The task is to find a crystal with a density of 2.85 g/cm³, within 0.10 g/cm³, among 12 crystals that contain fluorine. Each candidate is calculated separately with PBE+D3(BJ) in SIESTA 5.4.2.

The mean atomic mass of every candidate is already known. The table lists it.

| candidate | structure | mean atomic mass (u) |
|---|---|---|
| K2IF | P4/mmm | 56.0 |
| CaF2 | rutile | 26.0 |
| MgF2 | rutile | 20.8 |
| HgF2 | fluorite | 79.5 |
| KAgSnF6 | F-43m | 42.2 |
| LiInF4 | R-3m | 33.0 |
| SrF2 | fluorite | 41.9 |
| Ca2ZnF6 | Immm | 28.8 |
| CaAlF5 | C2/c | 23.2 |
| CaF2 | Pnma | 26.0 |
| Cs2CdCl3F | I4mm | 71.9 |
| CaPbF4 | R-3m | 53.9 |

Earlier work on crystals that contain fluorine shows a common tendency. Those with the higher mean atomic mass mostly also have the higher density. The next candidate is chosen with this in mind.

1. We begin with Cs2CdCl3F, which gives 3.81 g/cm³.
2. The result exceeds the target. We therefore turn to CaPbF4, whose mean atomic mass of 53.9 u is lower. Its value is 5.65 g/cm³.
3. With CaPbF4, the search moves away from the target. The mean atomic mass clearly does not account for everything. We proceed nonetheless. The next candidate, CaAlF5, has a lower mean atomic mass of 23.2 u, since the last result was too high. It gives 2.85 g/cm³.

The result falls within the tolerance around the target. This crystal is therefore the one looked for, found after three runs.